The aim is to find the biaxial strain in the (001) plane at which AlGaO3 (C2/m) attains a minimum direct gap of 3.84 eV (tolerance 0.02 eV). Calculations with PBEsol in VASP are used to answer this. Calculations are available only at the following settings: -3, -2, -1 and 0 %.

The run at 0 % returns 3.51 eV. An extreme setting was used for the first run, and the resulting value fell short of the target. The remaining settings all lie on one side of it. Of these, -1 % came next and gave 3.70 eV. A straight line through the last two runs reaches the target at about -1.7 %. The nearest available setting, -2 %, gives 3.85 eV. With this result inside the tolerance, the search stops.